The task is to find the biaxial strain in its plane at which Bi2TeSe2 (single layer) has a maximum zone-centre phonon frequency without LO shift of 169.74 cm⁻¹, to within 0.70 cm⁻¹. Each run uses LDA in GPAW. Runs can only be done at -1.6, -0.8, 0, +0.8 and +1.6 %. Nothing in between is available.

At 0 %, the first calculation yields 174.75 cm⁻¹. This is too high, and a single run does not show which way to go. A second run at +0.8 % gives 171.25 cm⁻¹. The target is still ahead in the same direction. At +1.6 %, the result is 167.74 cm⁻¹. The search ends without a setting inside the tolerance. 169.74 cm⁻¹ falls between the results for +0.8 % and +1.6 %. Closest: +0.8 %, with 171.25 cm⁻¹. Interpolating linearly between the two gives roughly +1.14 %.

The table lists all runs described above, in the order in which they were made.

```
strain (%)  max. phonon at Γ, no LO shift (cm⁻¹)
0                                         174.75
0.8                                       171.25
1.6                                       167.74
```